Target for this search: a density of 6.65 g/cm³ for InTe (rock salt), within 0.04 g/cm³, set by choosing the pressure. The runs are done with PBE in CP2K. Runs are possible only at the following settings: 0, 1.5, 3, 4.5 and 6 GPa.

At 0 GPa, the first result is 6.42 g/cm³. The value so far is too low. Because pressure raises the density, the next run uses 3 GPa, which gives 6.85 g/cm³. Using a straight line through the two latest results gives about 1.6 GPa, and the run at 1.5 GPa, the nearest setting, gives 6.65 g/cm³. This lies within the tolerance, so the search ends here.

In the table that follows, each run described so far is listed in the order in which it was made.

```
pressure (GPa),density (g/cm³)
0,6.42
3,6.85
1.5,6.65
```